The question addressed was at what strain along [0001] under uniaxial stress the volume per atom of Zn (hcp) would be 15.334 Å³, with a tolerance of 0.020 Å³. It was answered by a series of PBE calculations in GPAW 26.7.0. Runs were possible only at the following settings: -1, 0, +1 and +2 %.

The initial setting was 0 %, for which 15.207 Å³ was obtained. The current value was too low, and because stretching a crystal usually gives it more volume, the search turned to the side this implied. At +2 % the result was 15.484 Å³. A linear estimate from the last two runs placed the target near +0.9 %. The run was made at the closest available setting, +1 %, and gave 15.346 Å³. The value was within the tolerance, so the search concluded after three runs.

The runs described above are listed below in the order in which they were made.

```
strain (%)  volume per atom (Å³)
0                         15.207
2                         15.484
1                         15.346
```